Using PET-OMat-S in UPET, we search for the strain along [001] under uniaxial stress that gives Nb3Si (Pm-3n) a mean nearest-neighbour distance of 2.6285 Å, within a tolerance of 0.0007 Å. Calculations can be done at 0, +0.8, +1.6 and +2.4 % and at no other settings.

At 0 %, the first result is 2.6393 Å. We started at the edge of the range and landed too high. From here the search can only go one way, so we try +1.6 %. This gives 2.6289 Å. That is within the tolerance, so the search ends here after two runs.